The task was to identify which of 11 crystals that contain fluorine has a band gap of 1.4 eV within 0.2 eV. The band gap was computed successively for individual candidates with WC in Elk 10.4.9. These calculations were performed on structures relaxed earlier with PBEsol. For all candidates, the mean atomic mass is known in advance, as listed below.

```
candidate         structure  mean atomic mass (u)
Sc2CF2                P-3m1                  28.0
BaLiF3     cubic perovskite                  40.3
ScF3              ReO3 type                  25.5
Gd2CF2                P-3m1                  72.9
NaF               rock salt                  21.0
HgF2               fluorite                  79.5
KBaF3      cubic perovskite                  46.7
KMgF3      cubic perovskite                  24.1
K2HF                 P4/mmm                  24.6
CsSnF3     cubic perovskite                  61.7
Dy2CF2                P-3m1                  75.0
```

Earlier results for crystals that contain fluorine show that those with a higher mean atomic mass mostly have a smaller band gap. This trend was used to guide the choice among the candidates.

We began with BaLiF3, for which the band gap is 6.6 eV. To lower the result, we selected a crystal with a higher mean atomic mass: HgF2, at 79.5 u. Its calculation yields 0.8 eV. Linear estimation from the two most recent results points to a mean atomic mass of about 75.4 u. Among the remaining crystals, Dy2CF2, with 75.0 u, is closest and gave 0.0 eV. Contrary to the rule of thumb, the result for Dy2CF2 moved away from the target, indicating that the mean atomic mass is not the only factor. With the value below the target, the search moved to CsSnF3, a crystal with a lower mean atomic mass (61.7 u), which gives 1.4 eV. This agrees with the target of 1.4 eV within the tolerance, so this crystal is the one sought, identified after four runs.